For ZrTe2 (single layer), the question is which share of Te replaced by Se gives a lattice parameter a of 3.921 Å, within 0.009 Å. Calculations with PBEsol, run in Quantum ESPRESSO, are used to answer it. For this question, results exist at 0, 25, 50, 75 and 100 % only.

The search starts at 100 %, and the value there is 3.740 Å. Run one used an extreme setting and fell short of the target. With only one direction left to try, 75 % came next and gave 3.763 Å. The direction was right but the step too short. A run further on, at 50 %, gives 3.803 Å. Going on in the same direction, the next calculation is at 25 %. It gives 3.855 Å. The value came closer to the target but did not reach it, so the next run is at 0 %, further along. The result is 3.916 Å. This meets the target within the tolerance, and the search stops after five runs.